# Setting the biaxial strain in the (010) plane to match a wanted minimum direct gap for Bi3SbTe4Se2 (Pm)

The question here is at which biaxial strain in the (010) plane the minimum direct gap of Bi3SbTe4Se2 (Pm) reaches 0.528 eV, within 0.010 eV. We answer it with r2SCAN calculations in VASP 6.6.1. We started from structures that had been relaxed with HSE06+D3. The set of settings that can be run is fixed to -2, -1, 0, +1 and +2 %.

The first run, at 0 %, gives 0.412 eV. That is too low, and one run does not tell us which way to go, so we try +1 % next. It gives 0.479 eV. Drawing a straight line through the last two points puts the target near +1.7 %. We run at +2 %, the closest setting we can use, and get 0.525 eV. This meets the target within the tolerance. The search took three runs in total.